Crystals that contain zinc and the search for a wanted Young's modulus

We look among 10 crystals that contain zinc for one whose Young's modulus equals 290 GPa to within 5 GPa. Each candidate in turn receives a PBEsol calculation in the unnamed code.

For each candidate, the volume per atom is already known from previous calculations. The table collects these values.

| candidate | structure | volume per atom (Å³) |
|---|---|---|
| Zn3Ni | Cu3Au type | 12.4 |
| Mn2ZnNi | P4/mmm | 12.3 |
| Mg5ZnS6 | P4/mmm | 17.1 |
| ZnCu | CsCl type | 12.3 |
| ZnCN2 | R-3m | 10.5 |
| Zn4SiGe3O12 | R3 | 9.3 |
| Zn6Te3SeS2 | P31m | 24.0 |
| Mn2ZnO6 | P-31m | 9.5 |
| ZnCu2SnSe2S2 | Fmm2 | 21.0 |
| Zn3SiGe2P6 | C2 | 19.3 |

The choice of the next candidate follows a trend seen in earlier results for crystals that contain zinc: a larger volume per atom mostly comes with a lower Young's modulus.

We begin with ZnCN2, which gives 91 GPa. We are below the target and move to Zn4SiGe3O12, whose volume per atom of 9.3 Å³ is smaller. This gives 290 GPa. This crystal matches the target 290 GPa and ends the search after two runs.